### A search through crystals of two elements for a specific Debye temperature

We have 8 crystals of two elements and want the one whose Debye temperature is 258.40 K, give or take 10.00 K. Each candidate is calculated separately with HISS in the unnamed plane-wave code. Previous calculations have already provided the volume per atom of all candidates, as shown here:

```
candidate     structure  volume per atom (Å³)
Na3P          ReO3 type                 41.14
Al2Co      antifluorite                 14.36
Al2Ru              Cmcm                 13.49
NiSi2          fluorite                 12.75
ZnS            wurtzite                 19.60
TaNb5             F-43m                 18.38
NbAu3            P4/mmm                 17.35
Ta5Nb              R-3m                 18.44
```

For crystals of two elements, previous results suggest that the volume per atom and the Debye temperature tend to move in opposite directions. So a candidate with a larger volume per atom is likely to have a lower Debye temperature. The first candidate is TaNb5, and its Debye temperature comes out at 296.68 K. To bring the value down, the next candidate needs a larger volume per atom. That is ZnS, with 19.60 Å³, which gives 370.76 K. Contrary to the rule of thumb, ZnS ends up further from the target, so other things besides the volume per atom matter. To bring the value down, the next candidate needs a larger volume per atom. That is Na3P, with 41.14 Å³, which gives 255.61 K. So this crystal is the one, found after three runs.